One at a time, 13 crystals that contain boron are calculated with r2SCAN in VASP until one has a formation energy of −0.41 eV/atom, within 0.04 eV/atom.

Earlier calculations give the volume per atom of each candidate:

```
candidate         volume per atom (Å³)
MgB2C2 (Pnnm)                    9.172
BPO4 (I-4)                      10.527
AlBSbP (P3m1)                   19.528
AlB2PN2 (P3m1)                   9.561
Al3Ga2BN6 (P31m)                 9.839
Al2BAs3 (Imm2)                  19.612
TlPd6BBi (P-6)                  16.199
AlGaB2N4 (P3m1)                  8.426
Al2BP3 (P3m1)                   17.555
RhB (NiAs type)                 10.121
Sc2AlB5N8 (Cm)                   8.892
B4As3P (P-43m)                  13.159
GaIn2B2P5 (R3m)                 18.762
```

For crystals that contain boron, earlier results link a larger volume per atom to a higher formation energy in most cases, which guides the choice of candidate.

The first candidate is Al2BAs3, with a formation energy of −0.32 eV/atom.

This is above the target. A candidate with a smaller volume per atom should help, and GaIn2B2P5 has one, at 18.762 Å³. Its result is −0.04 eV/atom.

The step to GaIn2B2P5 went away from the target despite the rule of thumb. Since the volume per atom is not all that counts, the search goes on. Being too high, this result points to a crystal with a smaller volume per atom. The choice falls on TlPd6BBi (16.199 Å³), which yields −0.18 eV/atom.

The last two results, joined by a straight line, suggest a volume per atom of about 11.988 Å³. Among the rest, B4As3P (13.159 Å³) is nearest. It gives −0.19 eV/atom.

The value is too high, so RhB is tried next for its smaller volume per atom of 10.121 Å³. It gives −0.43 eV/atom.

The search therefore ends here with the crystal sought.